We want to find the biaxial strain in the (010) plane at which the mean nearest-neighbour distance of NiPtSiGe (Pm) reaches 2.384 Å, within 0.001 Å. To answer this, we run calculations with PET-OMat-S in UPET. We can only run the calculations at -2, -1, 0, +1 and +2 %.

We start at 0 % and obtain 2.379 Å.
So far the result is too low. We know that stretching a crystal usually moves its atoms apart. This points to +2 %, which yields 2.388 Å.
From a linear estimate based on the last two runs, we expect the target near +1.1 %. We run at +1 %, the closest available setting, and obtain 2.384 Å.
This lies within the tolerance of the target, so the search ends after three runs.